Matching a required band gap within crystals of space group C2 that contain antimony

Among 10 crystals of space group C2 that contain antimony, a band gap of 0.8 eV, within 0.1 eV, is sought. Each candidate is calculated in turn with r2SCAN in VASP 6.6.1. Structures were relaxed beforehand with PBE. The following table gives the known mean atomic mass of each candidate.

```
candidate    mean atomic mass (u)
TaNbSb2                     129.3
Na2BiSbO4                    55.1
Al3GaIn2Sb6                  92.6
BiSbS3                       85.4
Li4NbSbO6                    28.2
BiSbSe3                     113.5
Al5Sb2AsP2                   51.5
In6SbAsP4                    84.1
Sb2AsPO8                     39.8
BiSbTe3                     142.7
```

The choice is guided by earlier results for crystals of space group C2 that contain antimony: a higher mean atomic mass usually comes with a smaller band gap.

Starting with Li4NbSbO6 gives a band gap of 2.6 eV.

The value lies above the target, so Al3GaIn2Sb6 is chosen for its higher mean atomic mass, 92.6 u. It yields 0.8 eV.

This is within the tolerance, and the search stops at this crystal after two runs.